Looking through crystals that contain antimony for the band gap we are after

The goal is a band gap of 1.681 eV, within 0.100 eV. The candidates are 10 crystals that contain antimony. We compute them one by one using HSE06@PBE in GPAW. All structures had already been relaxed with PBEsol. The values here were calculated on those structures.

One thing is known in advance: the mean atomic mass. This table gives it for each candidate.

| candidate | mean atomic mass (u) |
|---|---|
| K3Na3Sb2O8 (P2) | 34.9 |
| Al3Sb2P (Imm2) | 59.2 |
| Al2GaIn2Sb5 (C2) | 96.2 |
| Al4Ga4SbAs7 (Pm) | 64.6 |
| Bi3SbTe3S3 (Cm) | 122.8 |
| Li9BiSb2 (Immm) | 42.9 |
| Al8SbAs7 (Pm) | 53.9 |
| CaMg2SbAs (P3m1) | 57.1 |
| CsKAgSbCl6 (P4/nmm) | 61.4 |
| Nb3SbO10 (Cm) | 40.0 |

We can lean on earlier results for crystals that contain antimony. In those, the band gap is mostly smaller where the mean atomic mass is higher. So we pick candidates with that in mind.

1. The first candidate is Al2GaIn2Sb5. Its band gap comes out at 1.151 eV.
2. Too low. We move to Al4Ga4SbAs7, whose mean atomic mass is lower at 64.6 u. That gives 1.165 eV.
3. The result is too low, so the next mean atomic mass should be lower. Al8SbAs7 has 53.9 u. It gives 1.909 eV.
4. The last two results define a straight line. That line reaches the target near a mean atomic mass of 57.2 u. So we take CaMg2SbAs, at 57.1 u, and get 1.645 eV.

That result falls inside the tolerance. The search ends here with this crystal, after four runs.